At which share of Al replaced by Ga does the volume per atom of SrAlGe (P-6m2) come to 25.475 Å³, within 0.030 Å³? This was determined from r2SCAN calculations in VASP 6.6.1. Within this study, runs can be made at 0, 25, 50, 75 and 100 % and at no other setting.

A first calculation at 50 % results in 25.159 Å³. The value falls short of the target, and with a single run the direction is unknown. At 0 %, a second calculation gives 25.456 Å³. No further settings were tried, as this value falls within the tolerance. The search thus required two runs.